# Matching the band gap of YSc2InN4 (R3m) to a target by changing the biaxial strain in the (0001) plane

We search for the biaxial strain in the (0001) plane that brings the band gap of YSc2InN4 (R3m) to 0.48 eV ± 0.02 eV. All runs use LDA in CP2K 2026.2. Relaxation of the structures was done earlier with PBEsol, not with the method used here. The choice of setting is limited to -3.6, -2.4, -1.2 and 0 %.

The first run, at 0 %, gives 0.64 eV. The first run was at an end of the available range, and the result came out too high. This leaves settings on one side only. The next choice is -1.2 %, which gives 0.54 eV.

A straight line through the last two runs reaches the target at about -1.9 %. The nearest available setting is -2.4 %. It gives 0.43 eV. -2.4 % and -1.2 % are neighbours, and the target of 0.48 eV falls between their results. Neither is within the tolerance. No setting meets the target. The nearest result is 0.43 eV, from -2.4 %. Linear interpolation puts the target at about -1.9 %.